At which strain along [001] under uniaxial stress the uniaxial stress of Ga2In4As3P3 (Cm) comes to -0.46 GPa, within 0.10 GPa, is settled here by calculations with PET-OMat-S in UPET. Only the settings -2, -1, +1 and +2 % were available for the runs.

With +2 % as the first setting, the result is 1.21 GPa. It is known that more stretching needs more tensile stress. With the present value too high, the next run therefore uses -1 %, which yields -0.53 GPa. With this value inside the tolerance, the search is complete after two runs. Exactly -0.46 GPa would follow, by interpolation between the runs, at about -0.88 %.